The question is at which pressure the effective hole mass of HfI2F2 (Cmmm) reaches 0.67 mₑ, within 0.01 mₑ. This is answered by calculations with PBE+D3(BJ) in VASP 6.6.1. Runs can only be performed at the following settings: 0, 0.5, 1 and 1.5 GPa.

The first run, at 0 GPa, gives 0.76 mₑ. 1 GPa was taken next, giving 0.67 mₑ. This follows because the first run, made at an extreme setting, was too high, so only settings on one side were left. The result is close enough to the target of 0.67 mₑ, and two runs were needed in total.